**Picking one of the films that contain indium by its electron affinity**

Among 13 films that contain indium, we looked for one with an electron affinity of 4.443 eV, within 0.040 eV. The electron affinity was calculated with PBEsol in GPAW, candidate by candidate.

The band gap of every candidate was already known from earlier calculations. Here they are.

```
candidate         crystal structure                    film  band gap (eV)
Ta3In3Te4O8(001)                  –  8 Å, Te at the surface          0.153
GaInAs2(11-20)                  R3m                   4.2 Å          1.557
InTlTe2(101)                 I4/mcm                   8.1 Å          0.804
In2PN(11-20)                   P3m1                   3.8 Å          1.588
In3AsPN(11-20)                 P3m1                   4.0 Å          1.530
In2CS(11-20)                   P3m1                   7.6 Å          0.507
GaIn4Sb5(100)                  Imm2                   4.6 Å          1.028
AlInAsP(11-20)                 P3m1                   8.2 Å          1.607
InP(110)                zinc blende                   6.2 Å          0.513
InBiS3(010)                  P2_1/m                   3.9 Å          2.087
GaIn2P3(010)                   Imm2                   6.1 Å          0.554
AlGa2In2As5(010)                 Cm                   6.2 Å          0.362
GaIn2BiSb2(010)                Imm2                   4.6 Å          0.553
```

The choice followed earlier results for films that contain indium. In these, the electron affinity was mostly smaller where the band gap was larger.

The first candidate was InP(110). Its electron affinity came out as 4.696 eV.

The result was above the target. We chose GaIn4Sb5(100), whose band gap was larger at 1.028 eV. It gave 3.793 eV.

Fitting a straight line to the last two results gave a band gap of about 0.657 eV. The next run was on GaIn2P3(010), with 0.554 eV. The value was 4.469 eV.

The crystal matched the target. We stopped here.